The question is at which strain along [010] under uniaxial stress the transverse strain of Na5In3O4 (Pmm2) comes to 0.330 %, within 0.030 %. It is settled by r2SCAN calculations run in VASP 6.6.1. The settings open to us are limited to -1, -0.5, +0.5 and +1 %.

Starting at +0.5 %: -0.144 %. Next run: -0.5 %, chosen because the value is too low and a crystal that is stretched in one direction usually shrinks across it. It gives 0.162 %.

A linear estimate from the last two runs points to about -1.05 %. The closest available setting, -1 %, gives 0.323 %. The search ends with this run, as the result lies within the tolerance.